# Which biaxial strain in the (0001) plane gives ZnBeTeSe (P3m1) the mean nearest-neighbour distance I want

This page records a search for the biaxial strain in the (0001) plane that brings the mean nearest-neighbour distance of ZnBeTeSe (P3m1) to 2.334 Å (tolerance 0.001 Å), using PET-MAD-S 1.6 in UPET 0.3.1. The only settings available for runs are -1.5, -0.75, 0, +0.75 and +1.5 %.

The first run, at 0 %, gives 2.347 Å.

The result so far is too high. Since stretching a crystal usually moves its atoms apart, I moved to -1.5 %, which gives 2.334 Å. -1.5 % gives 2.334 Å, close enough to 2.334 Å. Done after two runs.